The aim is to find the strain along [100] under uniaxial stress at which the mean nearest-neighbour distance of Ti2SiGe (Pmmm) reaches 2.6351 Å, within 0.0009 Å. Calculations with PBEsol in CP2K are used to answer this. Calculations are available only at the settings -0.8, 0, +0.8 and +1.6 %.

A first calculation at 0 % gives a value of 2.6218 Å.

At this stage the value was too low. It is known that stretching a crystal usually moves its atoms apart. The search therefore turned to +1.6 %, and the result was 2.6346 Å. This is close enough to the target of 2.6351 Å, and the search stops.